Which of 10 crystals with the half-Heusler structure has a bulk modulus of 101.2 GPa, within 7.0 GPa? Bulk modulus is calculated one candidate at a time with PBEsol in VASP.

The mean nearest-neighbour distance of each candidate is known from earlier calculations.

```json
[
  {"candidate": "VFeP", "mean nearest-neighbour distance (Å)": 2.2877},
  {"candidate": "BaSrSn", "mean nearest-neighbour distance (Å)": 3.5159},
  {"candidate": "NbRuSb", "mean nearest-neighbour distance (Å)": 2.6508},
  {"candidate": "VRuSb", "mean nearest-neighbour distance (Å)": 2.5865},
  {"candidate": "CaMgGe", "mean nearest-neighbour distance (Å)": 2.9065},
  {"candidate": "HfGaAu", "mean nearest-neighbour distance (Å)": 2.6767},
  {"candidate": "TaRuSb", "mean nearest-neighbour distance (Å)": 2.6513},
  {"candidate": "CoMoSi", "mean nearest-neighbour distance (Å)": 2.3773},
  {"candidate": "LuAuSn", "mean nearest-neighbour distance (Å)": 2.8396},
  {"candidate": "MgNiSb", "mean nearest-neighbour distance (Å)": 2.6040}
]
```

Among crystals with the half-Heusler structure, a larger mean nearest-neighbour distance has mostly gone with a lower bulk modulus in earlier results. The choice follows this. The first candidate, CaMgGe, gives 44.5 GPa. The value lies below the target, and a candidate with a smaller mean nearest-neighbour distance is taken: NbRuSb (2.6508 Å), which gives 186.1 GPa. The last two results, joined by a straight line, reach the target at a mean nearest-neighbour distance of approximately 2.8041 Å. The next candidate is therefore LuAuSn (2.8396 Å), giving 96.4 GPa. It is within tolerance, so this is the crystal sought.